### The pressure at which CaCo2CO (Fmmm) attains a specified lattice parameter a

The aim is to find the pressure at which CaCo2CO (Fmmm) attains a lattice parameter a of 6.940 Å (tolerance 0.040 Å). Calculations with PBE in VASP are used to answer this. The runs were restricted to 0, 2, 4 and 8 GPa, and no other settings can be evaluated.

A first calculation is made at 0 GPa, with the result 7.676 Å. At this stage the result is too high. It is known that pressure usually shortens the lattice parameters. The search therefore moves to 4 GPa, where the value is 7.287 Å. On a linear estimate from the last two runs, about 7.6 GPa is required. The run at 8 GPa, closest to this, gives 6.966 Å. This meets the target within the tolerance. The search concludes after three runs.